The task is to find, among 10 crystals of space group I4/mmm that contain fluorine, a crystal whose minimum direct gap is 6.3 eV, with a tolerance of 0.2 eV. Each candidate is calculated in turn using PBEsol in SIESTA 5.4.2. The candidates, with their known mean atomic mass, are listed in the following table.

| candidate | mean atomic mass (u) |
|---|---|
| Na4LiF5 | 19.4 |
| K2Na3F5 | 24.2 |
| Cd3Br4F2 | 77.2 |
| NaLi2F3 | 15.6 |
| K2MgF4 | 25.5 |
| Li2AgF3 | 29.8 |
| K2PbF4 | 51.6 |
| Mg3Br4F2 | 47.8 |
| Na2MgF4 | 20.9 |
| K2SnF4 | 39.0 |

Within crystals of space group I4/mmm that contain fluorine, earlier calculations suggest that a higher mean atomic mass usually comes with a smaller minimum direct gap. That tendency guides which candidate is tried next.

We start with K2Na3F5. Its minimum direct gap is 5.8 eV.

That is too low, so the next candidate is a crystal with a lower mean atomic mass: Na4LiF5, whose mean atomic mass is 19.4 u. It gives 6.2 eV.

This is the crystal that was sought, so the search stops after two runs.